# The mean nearest-neighbour distance of La (P6_3/mmc) as a function of thickness of a film with (0001) faces

Calculations with PBEsol in Quantum ESPRESSO were used to determine the thickness of a film with (0001) faces for which La (P6_3/mmc) reaches a mean nearest-neighbour distance of 3.5548 Å, within 0.0030 Å. Calculations are available only at 5.9, 8.8, 14.7 and 20.6 Å, so the answer is limited to these settings.

We started at 14.7 Å, which gives 3.5460 Å.

As the result is too low and the direction is not yet known, a second run at 20.6 Å followed, giving 3.5535 Å.

The target, 3.5548 Å, is thus reached within the tolerance after two runs, and the search ends.